Which of 11 films that contain cobalt has a density of states near the Fermi level of 1.00 states/eV per atom, within 0.03 states/eV per atom? I calculate the density of states near the Fermi level candidate by candidate with PBE in VASP. From earlier calculations I already have the mean nearest-neighbour distance for every candidate:

```
candidate        crystal structure                    film  mean nearest-neighbour distance (Å)
Al2CoCuRu2(100)               Cmmm                   4.1 Å                                2.501
YCoIrSi2(100)                I-4m2                   7.9 Å                                2.446
LiCoO2(110)                 P4/mmm                   8.3 Å                                1.891
CoSi2(110)                fluorite                   9.5 Å                                2.307
CoPdSi2(001)                  P2_1                   9.3 Å                                2.349
FeCo2Pd(110)                  P4mm                   5.6 Å                                2.450
AlCoCu(100)                   I4mm                   7.2 Å                                2.444
AlGaCoRu(110)                 P4mm                   4.2 Å                                2.465
CoNiPt(001)                   P2/m                  19.2 Å                                2.539
CoAuAs2S2(100)                P2_1                   5.9 Å                                2.311
AlCoNi3Si3(100)                  –  8 Å, Al at the surface                                2.300
```

Earlier results for films that contain cobalt show that those with a larger mean nearest-neighbour distance mostly have a higher density of states near the Fermi level. I use this to guide the choice of the next candidate.

I start with CoNiPt(001). Its density of states near the Fermi level comes out as 1.23 states/eV per atom.

The last value is too high. I continue with AlCoCu(100), whose mean nearest-neighbour distance of 2.444 Å is smaller, and get 0.98 states/eV per atom.

This is the crystal sought. The search is complete.